Task: determine the biaxial strain in the (110) plane for which the mean nearest-neighbour distance of HfZnF6 (Fm-3m) equals 1.9736 Å to within 0.0020 Å, using PET-OMat-S calculations in UPET 0.3.1. The runs are restricted to -3.6, -2.4, -1.2 and 0 %, and no other settings are available.

We start at -1.2 % and obtain 2.0012 Å. So far the result is too high, and stretching a crystal usually moves its atoms apart. This points to -2.4 %, where we obtain 1.9887 Å. Linearly, the target would lie at about -3.8 %. The closest setting available is -3.6 %. It gives 1.9725 Å. That is close enough to the target, so we stop here.